We want to find the strain along [0001] under uniaxial stress at which AlCu (WC type) has a volume per atom of 13.67 Å³, give or take 0.01 Å³. To do so, we run calculations with PBE in VASP. It helps to keep in mind that the calculations cover just -2.25, -1.5, -0.75 and 0 %, and nothing beyond these settings.

The first run, at 0 %, gives 13.76 Å³. With the current result too high, physics offers a clear hint: stretching a crystal usually gives it more volume. Following that hint, the search moves to -0.75 %, which gives 13.71 Å³. If the result changed in a straight line, the target would lie at about -1.35 %. The run at -1.5 %, the nearest available setting, gives 13.67 Å³. That result lies within the tolerance, and the search ends here, after three runs.